To find the strain along [110] under uniaxial stress that gives YScN2 (P4/mmm) a density of 5.06 g/cm³ within 0.01 g/cm³, I ran a series of PET-MAD-S 1.6 calculations with UPET 0.3.1. Only a fixed set of settings could be run, namely -0.8, 0, +0.8 and +1.6 %.

At 0 %, the first calculation yielded 5.11 g/cm³. The last result was too high, and because stretching a crystal usually lowers its density, the following run used +1.6 %. It returned 5.06 g/cm³. With this value inside the tolerance, I ended the search, having made two runs.